The question addressed is at which pressure the lattice parameter a of SrCu2O3 (Cmmm) reaches 3.9893 Å, within 0.0020 Å. This is answered by PET-OMat-S calculations in UPET. For this question, results can be obtained at 0, 1.5, 3 and 4.5 GPa only.

A first run was made at 1.5 GPa, giving 3.9737 Å.

The result so far is too low. Given that pressure usually shortens the lattice parameters, the appropriate next setting is 0 GPa, and the value obtained with it is 3.9890 Å.

The value is accepted, since it falls within the tolerance of the target. The search ends after two runs.